We look for the biaxial strain in the (001) plane at which ZrHfTi2Si8 (Cm) has a density of 5.223 g/cm³ (to within 0.008 g/cm³), using PBE in VASP. Runs can be performed at 0, +0.8, +1.6 and +2.4 %, but not at any intermediate setting.

A first run at 0 % gives 5.274 g/cm³. Given that stretching a crystal usually lowers its density, we step from a result that is too high to +0.8 %. There we find 5.219 g/cm³. That result meets the target of 5.223 g/cm³ within the tolerance, and we stop after two runs. By interpolation, the setting for exactly 5.223 g/cm³ is close to +0.742 %.